Pressure needed for a target volume per atom of AlGa6InSb8 (F-43m)

Which pressure brings the volume per atom of AlGa6InSb8 (F-43m) to 30.2 Å³, within 0.1 Å³? Calculations with PBE, done in VASP, settle this. The available settings are 0, 0.5, 1, 1.5 and 2 GPa. No other setting can be run.

Start at 0 GPa. The run gives 30.8 Å³. The value so far is too high. Since pressure lowers the volume per atom, the next setting is 0.5 GPa. It gives 30.5 Å³. A straight line through the last two runs reaches the target at about 1.00 GPa. The nearest available setting is 1 GPa. It gives 30.2 Å³. This lies within the tolerance. The search is complete after three runs.